Target: a density of 7.419 g/cm³ for Zr4CuAg (C2/m), within 0.009 g/cm³, reached by adjusting the biaxial strain in the (010) plane. Each run is a PBEsol calculation in VASP 6.6.1. The available settings are limited to 0, +0.75, +1.5 and +2.25 %.

The first run is made at 0 %. Result: 7.541 g/cm³. The value so far is too high. Since stretching a crystal usually lowers its density, +0.75 % was run next. It gave 7.483 g/cm³. The last two runs, joined by a straight line, point to about +1.58 %. At +1.5 %, the nearest available, 7.424 g/cm³ is obtained. This is close enough to the target. The search was completed in three runs.